Calculations with PBE in Quantum ESPRESSO are used to determine the biaxial strain in the (0001) plane at which Ti6CrAlC4 (P-6m2) attains a density of 4.513 g/cm³, to within 0.005 g/cm³. Only the settings -0.5, 0, +0.5 and +1 % are open to calculation, which means that the value in question has to be located within this fixed set.

We begin at −0.5 %, where the calculation gives 4.615 g/cm³. It is known that stretching a crystal usually lowers its density. With the current value too high, this fixes the side on which the search must continue, and the run with +0.5 % returned 4.548 g/cm³. Taking the last two results as lying on a straight line gives an estimate of about +1.02 % for the target. The closest setting available is +1 %, where the calculation gives 4.514 g/cm³. This meets the target 4.513 g/cm³ within the tolerance, which concludes the search after three runs.